**Finding the share of C replaced by Ge that gives Sn3C5 (P-43m) the wanted lattice parameter a**

Here the target is a lattice parameter a of 5.4905 Å for Sn3C5 (P-43m), within 0.0700 Å, and the quantity we vary is the share of C replaced by Ge. Calculations are done with PET-MAD-S 1.6 in UPET 0.3.1. Keep in mind that calculations are available only at 0, 60, 80 and 100 %, so the answer has to be one of these settings.

A first run at 80 % gives 5.7392 Å. Since the result lies above the target and a single run shows no trend, we add a run at 100 %. It gives 6.0369 Å.

Fitting a straight line to the last two results suggests 63 %. Rounding to the nearest available setting, we run 60 % and get 5.4980 Å. The target is met within the tolerance, and the search is complete.